### A search among crystals that contain lithium for a chosen band gap

Calculations with PBEsol in Quantum ESPRESSO were made one candidate at a time to find which of 12 crystals that contain lithium had a band gap of 0.822 eV, with a tolerance of 0.090 eV. The table below lists the mean nearest-neighbour distance of the candidates, taken from earlier calculations.

```
candidate           mean nearest-neighbour distance (Å)
LiHO (R3m)                                        1.308
CsLiTa2O6 (P4/mmm)                                2.167
LiAs (NiAs type)                                  2.477
LiCu7O4 (C2/m)                                    1.818
LiBeP (P4/nmm)                                    2.329
Li4AsCl (R-3m)                                    2.497
NaLiS2 (P6_3/mmc)                                 2.424
BaLiCuO2 (Imma)                                   1.976
LiZr (P4/nmm)                                     3.007
Li8PtO6 (R-3)                                     1.914
Li4InAu2Sn (R3m)                                  2.777
Li3Sc (Cu3Au type)                                3.093
```

For crystals that contain lithium, earlier work had found that the band gap tended to be smaller when the mean nearest-neighbour distance was larger. This served as a guide in choosing candidates. For Li3Sc, the first candidate, the band gap was 0.000 eV. The result fell short of the target, and a candidate with a smaller mean nearest-neighbour distance was chosen, Li4InAu2Sn at 2.777 Å. This gave 0.000 eV. As the value was below the target, LiAs was calculated next, having a smaller mean nearest-neighbour distance, 2.477 Å. It gave 0.000 eV. Since the result was too low, the search moved to CsLiTa2O6, a crystal with a smaller mean nearest-neighbour distance of 2.167 Å. Its value was 1.985 eV. A straight line through the last two results put the target at a mean nearest-neighbour distance of about 2.349 Å. Of the candidates left, LiBeP came nearest, at 2.329 Å, and it gave 1.052 eV. By a linear estimate through the last two results, the target lay at a mean nearest-neighbour distance of about 2.369 Å. Of those not yet calculated, NaLiS2, at 2.424 Å, came closest. It gave 0.820 eV. This crystal was therefore the one sought, and the search ended after six runs.